The aim was to find the biaxial strain in its plane at which the ionisation energy of ZrHf2S6 (single layer) reached 6.954 eV, within 0.010 eV. Calculations with HSEsol in VASP were used to answer this. These calculations started from structures that had already been relaxed with PBEsol. The set of settings at which runs could be made was restricted to -0.75, 0, +0.75 and +1.5 %.

The search began at 0 %, which gave 6.926 eV.

As the value fell short of the target and one run could not show the direction, a second run was made at +0.75 %. It returned 6.989 eV.

Between the neighbouring settings 0 % and +0.75 % the result crossed the target of 6.954 eV, but neither setting gave a value within the tolerance, so no setting was found. The closest was 0 % at 6.926 eV. On a straight line between the two results, the target was reached at about +0.33 %.